### Picking one of the crystals of space group P4/nmm by its band gap

Among 9 crystals of space group P4/nmm, we want one whose band gap is 5.7 eV, within 0.2 eV. The band gap comes from AM05 calculations in Quantum ESPRESSO 7.5, one crystal at a time. The structures used here come from an earlier relaxation with r2SCAN, which is another method.

The table below lists the known mean atomic mass of each candidate.

```
candidate  mean atomic mass (u)
SrClF                        47
CaClF                        32
LaCuSeO                      74
WMoSi4                       65
TaAu                        189
BaClF                        64
ZrAu                        144
LaTeCl                      101
VAu                         124
```

We use a trend from earlier results. In crystals of space group P4/nmm, a higher mean atomic mass usually comes with a smaller band gap.

First we calculate ZrAu. Its band gap is 0.0 eV. This falls short. We try CaClF, with a lower mean atomic mass of 32 u. It gives 5.6 eV. The search ends here, after two runs. This is the crystal we looked for.